**Identification of a crystal with a given surface energy among films with (0001) faces**

The aim was to identify, among 10 films with (0001) faces, a crystal whose surface energy equals 1.055 J/m² to within 0.090 J/m². Calculations at the PET-OMat-S+D3(BJ) level were run with UPET for one candidate at a time.

For each candidate, the mean nearest-neighbour distance was determined in earlier calculations. These values are listed in the following table.

```
candidate       crystal structure    film  mean nearest-neighbour distance (Å)
Lu2O3(0001)                 P-3m1  11.5 Å                                2.211
Sc2O3(0001)                  R-3c   4.8 Å                                1.958
Gd2O3(0001)                 P-3m1  17.5 Å                                2.314
Si3N4(0001)                P6_3/m   5.8 Å                                1.665
Rh2O3(0001)                  R-3c   4.7 Å                                1.934
Ge3N4(0001)                P6_3/m   6.2 Å                                1.792
CaMg2Bi2(0001)              P-3m1  22.8 Å                                2.957
Al2O3(0001)                  R-3c  13.0 Å                                1.819
LaCl3(0001)                P6_3/m   8.7 Å                                2.804
B6As(0001)                   R-3m   7.9 Å                                1.745
```

Since, for films with (0001) faces, a larger mean nearest-neighbour distance has mostly been accompanied by a lower surface energy in earlier results, candidates are chosen with this in view. A first calculation for B6As(0001) gave 3.327 J/m². The value exceeds the target. Accordingly, LaCl3(0001), whose mean nearest-neighbour distance is larger at 2.804 Å, was calculated next and yielded 0.461 J/m². Since the last result was too low, a candidate with a smaller mean nearest-neighbour distance was taken. For Gd2O3(0001) (2.314 Å), 1.067 J/m² was obtained. This crystal meets the tolerance and is recorded as the result of the search, which required three runs.